In this search, the setting that changes is the pressure, and the goal is a band gap of 3.02 eV for Sr2TiO4 (I4/mmm), within 0.01 eV. All runs use mBJ in VASP. The crystal structures used here had been relaxed beforehand with a different method, PBEsol. Only the following settings can be computed: 0, 2, 4 and 8 GPa.

The first run, at 0 GPa, gives 2.99 eV. The first run already used a setting at one end of the available range, and its result came out too low. That leaves only settings on one side to try, so the next run uses 2 GPa. It gives 3.02 eV. This result is within the tolerance, which brings the search to an end.